The aim was to find the biaxial strain in the (0001) plane for which GaIn3O6 (R3) has a volume per atom of 11.85 Å³, to a tolerance of 0.02 Å³. Calculations were carried out with PBEsol in Quantum ESPRESSO 7.5. Runs are available at -1.5, -0.75, 0, +0.75 and +1.5 % and at no other settings.

We began at -0.75 %, which yielded 11.77 Å³.

The next setting, 0 %, was selected on physical grounds: the value so far was too low, and stretching a crystal usually gives it more volume. This run gave 11.86 Å³.

The result is within the tolerance, and no further runs were needed. In total the search took two runs.

Interpolating the results, a value of exactly 11.85 Å³ would be expected at approximately -0.083 %.